Calculations with HSE03 in the unnamed code were used to find the shear strain between [110] and [001] at which the Fermi velocity of CoSi2 (fluorite) came to 8.988 ×10⁵ m/s, to within 0.030 ×10⁵ m/s. Runs were available for 0, +2.25, +4.5 and +6.75 %, and only for these.

At +6.75 %, the starting point, the result was 8.827 ×10⁵ m/s. The first run used a setting at one end of the range and gave a value that was too low. The search therefore moved to the only side left and tried +4.5 %, which gave 9.001 ×10⁵ m/s. The result lay within the tolerance of the target, so no further runs were made. An interpolation between the runs placed exactly 8.988 ×10⁵ m/s near +4.67 %.